We look for the biaxial strain in the (010) plane that brings the minimum direct gap of CaCl2 (Pnnm) to 5.406 eV, to within 0.008 eV, calculating with PBE in CP2K. Only the settings -2.4, -1.2, 0, +1.2 and +2.4 % were available for the calculations.

We start at 0 %, which gives 5.322 eV. The value is below the target. With only one run we cannot tell which direction helps, so we try +2.4 % as well, which gives 5.273 eV. Since the result moved away from the target, we try the other side at -2.4 %. The result is 5.433 eV. Going by a straight line through the last two runs, the target lies at about -1.6 %. So the next run is at -1.2 %, the nearest possible setting, which gives 5.402 eV. With this result inside the tolerance, we can stop the search.

The table below lists all the runs described above, in the order in which they were made.

| strain (%) | minimum direct gap (eV) |
|---|---|
| 0 | 5.322 |
| 2.4 | 5.273 |
| -2.4 | 5.433 |
| -1.2 | 5.402 |